The question is which of 8 crystals of space group I-42d has a band gap within 0.1 eV of 1.2 eV. LDA calculations in VASP 6.6.1 are done for one candidate at a time. For each candidate, the mean nearest-neighbour distance is already known from earlier calculations and is shown in the table.

```
candidate,mean nearest-neighbour distance (Å)
ZnSiAs2,2.372
ZnSnP2,2.381
CuAsN2,1.874
AgPN2,1.808
B2CS,1.710
ZnGeP2,2.321
ZnSiP2,2.267
GaAgTe2,2.638
```

The choice was guided by earlier results for crystals of space group I-42d, in which a larger mean nearest-neighbour distance mostly comes with a smaller band gap. Starting with ZnSiAs2, the calculated band gap is 1.0 eV. The value is under the target. Next is ZnSiP2, whose mean nearest-neighbour distance is smaller, at 2.267 Å. The result is 1.1 eV. The result matches the target of 1.2 eV, so this is the crystal sought. The search took two runs.